Crystals of two elements screened for a given Young's modulus

This page records a search among 11 crystals of two elements for a Young's modulus of 110 GPa, within 9 GPa. Each candidate is calculated in turn with PBE in CP2K 2026.2. From earlier calculations, the following values of mean nearest-neighbour distance are available for the candidates:

```
candidate	structure	mean nearest-neighbour distance (Å)
WSe3	ReO3 type	2.472
YCl3	ReO3 type	2.636
AlN	wurtzite	1.901
NbAg	Cmmm	2.743
NbZn3	Cu3Au type	2.792
TiGe	rock salt	2.602
WPb2	P6_422	2.993
YBi	rock salt	3.178
Nb3W	P4/mmm	2.830
CeO2	fluorite	2.372
ReO3	ReO3 type	1.880
```

Previous calculations on crystals of two elements mostly show a lower Young's modulus for those with a larger mean nearest-neighbour distance. The search was guided accordingly.

The first candidate is ReO3, for which 337 GPa is obtained. Too high a value is found, so the search moves to a larger mean nearest-neighbour distance. For Nb3W, with 2.830 Å, 108 GPa is obtained. This crystal matches the target of 110 GPa within the tolerance and is taken as the result of the search.